**Biaxial strain in the (001) plane required for a target mean nearest-neighbour distance in Sn4Te2SeS (P2/m)**

For Sn4Te2SeS (P2/m), the biaxial strain in the (001) plane giving a mean nearest-neighbour distance of 3.0294 Å, within 0.0030 Å, is located through rev-vdW-DF2 calculations in CP2K 2026.2. The answer must come from runs at -3, -1.5, 0, +1.5 and +3 %, since these are the only settings that can be computed.

The first run, at 0 %, gives 3.0586 Å. Stretching a crystal usually moves its atoms apart. As the value is too high, -1.5 % is the next setting to try. It gives 3.0450 Å.

From a straight line through the last two points, the target lies near -3.2 %. At -3 %, the nearest setting, the result is 3.0294 Å. This meets the target: -3 % gives 3.0294 Å, after three runs.